## Finding a crystal with a set volume per atom among crystals of space group Im-3m that contain carbon

The target is a volume per atom of 8.80 Å³, within 0.20 Å³. The candidates are 8 crystals of space group Im-3m that contain carbon. Each run uses PBE in the unnamed code on one candidate. The mean atomic mass is known for all candidates. The table lists it.

```
candidate  mean atomic mass (u)
Hf5C3                       116
NbC4                         28
PdC3                         36
Sn3C                         92
IrC3                         57
Si4C                         25
B3C                          11
Os4C                        155
```

Within crystals of space group Im-3m that contain carbon, the volume per atom is mostly larger where the mean atomic mass is higher. This rule from earlier results directs the search.

B3C is calculated first. It gives 6.29 Å³.

Too low a value calls for a higher mean atomic mass. The next candidate is PdC3, at 36 u. The result is 8.84 Å³.

This value is close enough to the target. No further crystal is checked.